### Isotropic strain as a control on the pressure of InP (zinc blende)

Which isotropic strain gives InP (zinc blende) a pressure of -4.3 GPa, within 0.2 GPa? We answer this with r2SCAN calculations in the unnamed plane-wave code. Runs are available at +0.5, +1, +1.5, +2, +2.5 and +3 % and at no other setting, so the answer must be one of these.

Our first setting is +3 %. It gives -4.9 GPa. The last value is too low, and compressing the lattice raises the pressure. So we step to +2.5 %, where the calculation returns -4.3 GPa. We are now within the tolerance, so no further run is needed. The search takes two runs in total.